The question addressed here was at which biaxial strain in its plane the mean nearest-neighbour distance of HfSn3S8 (single layer) would equal 2.5689 Å to within 0.0020 Å. It was answered with PBEsol calculations in VASP 6.6.1. The grid of settings comprised -1, 0, +1 and +2 % only.

The search began at +2 %, where the value was 2.5727 Å.

The value obtained so far was too high. Since stretching a crystal usually moves its atoms apart, the next run used 0 %, which gave 2.5552 Å.

With the target between the values obtained at 0 % and +2 %, a run at the intermediate setting +1 % was performed, yielding 2.5640 Å.

Although the target of 2.5689 Å fell between the results of the adjacent settings +1 % and +2 %, neither was within the tolerance. The nearest result was 2.5727 Å, obtained with +2 %. Interpolating linearly gave an estimate of about +1.6 % for the target.